## Biaxial strain in the (001) plane needed to reach a target in-plane stress for Hf5NbC6 (C2/m)

Goal: find the biaxial strain in the (001) plane at which Hf5NbC6 (C2/m) has an in-plane stress of 11.794 GPa within 1.000 GPa, using MACE-MPA-0 calculations in MACE. Sampling is restricted to -2, -1, +1 and +2 %, with nothing in between.

Starting at +1 % yields 5.956 GPa.

So far the result is too low. Because more stretching needs more tensile stress, the search turns to +2 %. The run there gives 11.375 GPa.

This falls within the tolerance, so the search for 11.794 GPa ends with two runs.